Searching films that contain carbon for a crystal with a given ionisation energy

Our aim is a crystal with an ionisation energy of 4.94 eV, within 0.10 eV, among 15 films that contain carbon. We calculate candidates one after the other with r2SCAN in VASP. The crystal structures come from an earlier relaxation with PBEsol. The following table collects the band gap of the candidates from earlier calculations.

| candidate | crystal structure | film | band gap (eV) |
|---|---|---|---|
| SiSnC2(11-20) | R3m | 10.0 Å | 0.6 |
| SiC(110) | zinc blende | 15.4 Å, H-capped | 2.1 |
| SiGe5C6(10-10) | P31m | 14.3 Å | 0.4 |
| SnC(110) | zinc blende | 5.3 Å, H-capped | 2.6 |
| Li2CO3(001) | C2/c | 11.2 Å | 5.8 |
| Ge7C(11-20) | P3m1 | 3.8 Å | 0.5 |
| Ga2CS(11-20) | R3m | 10.5 Å | 1.3 |
| Si4GeC(11-20) | P3m1 | 3.6 Å | 0.7 |
| Si3SnC4(11-20) | P3m1 | 8.0 Å | 0.7 |
| Mg3NiC4(010) | Immm | 8.6 Å | 0.3 |
| Si3Sn2C(100) | Imm2 | 11.2 Å | 0.2 |
| Y2MgC2(11-20) | P-6m2 | 7.5 Å | 0.2 |
| NaC(110) | I4_1/acd | 11.8 Å | 3.5 |
| Si2Ge3C(010) | Cm | 3.6 Å | 0.9 |
| Rb4PdPtC4(010) | C2/m | 5.3 Å | 0.9 |

The choice follows a trend from earlier results for films that contain carbon: where the band gap is larger, the ionisation energy is mostly higher.

1. The search begins with SiSnC2(11-20). Its ionisation energy is 5.14 eV.
2. We are above the target and move to a smaller band gap: Mg3NiC4(010), at 0.3 eV, yields 3.91 eV.
3. Too low. We therefore turn to Ge7C(11-20), whose band gap is larger at 0.5 eV, and obtain 4.92 eV.

This crystal meets the criterion, and the search closes.